We search 12 crystals that contain arsenic for one with a band gap of 0.551 eV, within 0.050 eV, and calculate each candidate in turn with LDA+SOC in GPAW. We relax the crystal structures with r2SCAN before these calculations.

Below, each candidate comes with its known mean atomic mass.

```
candidate	mean atomic mass (u)
Nb2AsC (P6_3/mmc)	68
KSnAs (P6_3mc)	78
WMoSbAsP2 (Cm)	90
AlInAsP (P3m1)	62
Al3InAsP3 (Pmm2)	45
In2SbAs (R3m)	107
Ga4Sb2AsP (P-42m)	79
In2AsP (R3m)	84
Al3GaAsP3 (Pmm2)	40
Al3SbAs2 (Cm)	59
Al3BAsP3 (Pmm2)	32
Al2InAs2P (Imm2)	58
```

Earlier results for crystals that contain arsenic show that those with a higher mean atomic mass mostly have a smaller band gap. We use this to guide the choice.

1. We start with Nb2AsC, which gives 0.000 eV.
2. The value falls short, and Al3InAsP3 (mean atomic mass 45 u, which is lower) comes next, giving 1.244 eV.
3. Fitting a straight line to the last two results gives about 58 u for the mean atomic mass. The closest candidate left is Al2InAs2P (58 u), which yields 1.075 eV.
4. Since the value is too high, we try AlInAsP, which has a higher mean atomic mass (62 u). It gives 0.519 eV.

This crystal matches the target of 0.551 eV, and the search ends.